### Which of the crystals that contain niobium has the formation energy we want

Which of these 12 crystals that contain niobium has a formation energy of -0.8317 eV/atom, within 0.1000 eV/atom? We'll check them one by one, using r2SCAN+rVV10 in the unnamed code. Earlier calculations gave the mean nearest-neighbour distance for every candidate. The table lists them.

```
candidate               mean nearest-neighbour distance (Å)
Ba2NbInO6 (P4/mmm)                                   2.1778
TiTaNb2C4 (P2/m)                                     2.2062
Ca2NbBiO6 (Pmm2)                                     2.0456
TaNbPdSe6 (Cm)                                       2.5272
NbWTe4 (P-6m2)                                       2.7617
SrLi2Nb2O7 (I4/mmm)                                  2.0257
Ti2Nb2CN3 (P4mm)                                     2.1218
Nb6PbO16 (Amm2)                                      1.9653
Nb2V3Mo (R-3m)                                       2.6751
ZrTaNbRu3 (P4mm)                                     2.7159
NbN (WC type)                                        2.2267
Ba4TaNbAl2O12 (I4/mmm)                               2.1280
```

For crystals that contain niobium, a larger mean nearest-neighbour distance mostly goes with a higher formation energy. That is what earlier results show. So it guides our choice.

The first run is ZrTaNbRu3, and it gives -0.4237 eV/atom.

The value is too high, so we move to a smaller mean nearest-neighbour distance. We take Nb2V3Mo (2.6751 Å) and get -0.0999 eV/atom.

The result for Nb2V3Mo moved away from the target. That goes against the rule of thumb. So the mean nearest-neighbour distance isn't all that counts. We keep going. To bring the value down toward the target, a smaller mean nearest-neighbour distance was tried: TaNbPdSe6, at 2.5272 Å, which gave -0.7994 eV/atom.

Good. This is the crystal we wanted.